**Screening crystals that contain oxygen for a chosen maximum zone-centre phonon frequency without LO shift**

The target is a maximum zone-centre phonon frequency without LO shift of 848.9 cm⁻¹, within 20.0 cm⁻¹. The candidates are 12 crystals that contain oxygen. Each run uses PBE in VASP on one candidate. The following table gives the mean nearest-neighbour distance of each candidate. The values come from earlier calculations.

```
candidate      structure  mean nearest-neighbour distance (Å)
SiGeO4              Cmmm                               1.8235
MgHfO3               R-3                               2.0439
HfSnO4            P2_1/m                               2.0522
BaCaSO               R3m                               2.7387
SiO2              P6_422                               1.6229
CeSO        half-Heusler                               2.6428
Ba2SrTi3O9          Pmm2                               2.0817
Zr2HfTiO8           Cmmm                               2.0363
CsLiTa2O6           Amm2                               2.0158
TiPbTeO2          P4/mmm                               2.3780
KLaTi2O6            Pmm2                               2.0663
Li7AgO4            P-43m                               2.0510
```

Among crystals that contain oxygen, a larger mean nearest-neighbour distance mostly goes with a lower maximum zone-centre phonon frequency without LO shift. The search uses this to pick candidates.

Li7AgO4 is calculated first. It gives 611.7 cm⁻¹. The value is below the target. The next candidate should have a smaller mean nearest-neighbour distance. SiGeO4 has 1.8235 Å, and it gives 845.6 cm⁻¹. This is within the tolerance. This crystal is the one sought.